# A target substitution energy among point defects in crystals that contain zinc

This entry looks for a substitution energy of 2.82 eV, to within 0.10 eV, among 12 point defects in crystals that contain zinc, calculating one candidate at a time with HSE06 in the unnamed code.

Changes in volume per atom for each candidate, from earlier calculations:

```
candidate    crystal structure                      defect  change in volume (%)
ZnCu2SiS4               Pmn2_1  Sb-doped, cell of 32 atoms                 3.310
Zn3N2                     Ia-3  Li-doped, cell of 40 atoms                −0.620
ZnHg3Se2S2                Pmm2   P-doped, cell of 32 atoms                −0.167
Zn2Sn2Sb3As                 C2  Bi-doped, cell of 32 atoms                 0.432
ZnGa2S4                  P-42m  As-doped, cell of 28 atoms                 1.563
Zn2AlCuTe4               I-42m  Pb-doped, cell of 40 atoms                 2.079
ZnAg2GeTe4                 I-4  Si-doped, cell of 32 atoms                −0.533
Cu2ZnSnS4                  I-4  Se-doped, cell of 32 atoms                 1.908
Sr2ZnSb2                  Ibam  Sn-doped, cell of 30 atoms                 0.136
ZnS                     P6_3mc  Sn-doped, cell of 32 atoms                 3.336
ZnGaNO                  Pca2_1   P-doped, cell of 32 atoms                 3.980
ZnCdSi2P4                  I-4  Hg-doped, cell of 40 atoms                −0.087
```

Previous data on point defects in crystals that contain zinc link a larger change in volume per atom to a higher substitution energy in most cases, and that steers which candidate comes next.

1. First candidate: As-doped ZnGa2S4, with a substitution energy of 2.01 eV.
2. Below target, so the next pick is Pb-doped Zn2AlCuTe4, whose change in volume per atom, 2.079 %, is larger. Result: 1.74 eV.
3. This goes the wrong way, with Pb-doped Zn2AlCuTe4 further from the target than the previous candidate. More than change in volume per atom matters here, and the search carries on. With the value too low, Sn-doped ZnS comes next for its larger change in volume per atom of 3.336 %, and it gives 2.78 eV.

Found it. This crystal meets the tolerance after three runs.